### Screening crystals that contain bismuth for a target effective electron mass

Which of 11 crystals that contain bismuth has an effective electron mass of 0.134 mₑ, within 0.020 mₑ? We calculated the effective electron mass with rev-vdW-DF2 in VASP 6.6.1, one candidate at a time.

Earlier calculations provide the minimum direct gap for all candidates, as summarised below.

\begin{tabular}{lrr}
\hline
candidate & structure & minimum direct gap (eV) \\
\hline
GeBiSbTe4 & P2/m & 0.4 \\
BiSBr & Pnma & 1.9 \\
Bi2S2O & P4/nmm & 0.9 \\
GeBi2Te4 & R-3m & 0.5 \\
ScGeBi3S7 & P3m1 & 0.9 \\
Zn3Bi2S2Cl8 & C2/m & 2.8 \\
LiBiNF & P3m1 & 1.6 \\
In5BiSe9 & Cm & 0.9 \\
YbGeBiCl & R3m & 0.8 \\
TaSn2BiO6 & Pmm2 & 1.7 \\
InBi3S6 & R3m & 0.7 \\
\hline
\end{tabular}

Earlier results for crystals that contain bismuth show that those with a larger minimum direct gap mostly have a larger effective electron mass. This trend was used to guide the choice among the candidates. The calculation for InBi3S6, taken first, gives 0.210 mₑ. With the value above the target, the search moved to GeBiSbTe4, a crystal with a smaller minimum direct gap (0.4 eV), which gives 0.120 mₑ. This crystal thus satisfies the target of 0.134 mₑ within the tolerance and is the one sought.